At which biaxial strain in its plane does the film height of SnS2 (single layer) come to 2.87 Å, within 0.01 Å? Calculations with PBEsol in VASP are used to answer this. Runs can be performed at 0, +0.75, +1.5 and +3 %, and at no other setting.

Run 1 is made at +1.5 % and gives 2.91 Å.

The value is too high. One run does not indicate the direction, so a second run follows at +0.75 %, giving 2.93 Å.

The linear estimate from the last two runs is about +3.00 %. The run is made at +3 %, the nearest available setting, and gives 2.87 Å.

This lies within the tolerance of the target value, and the search ends here.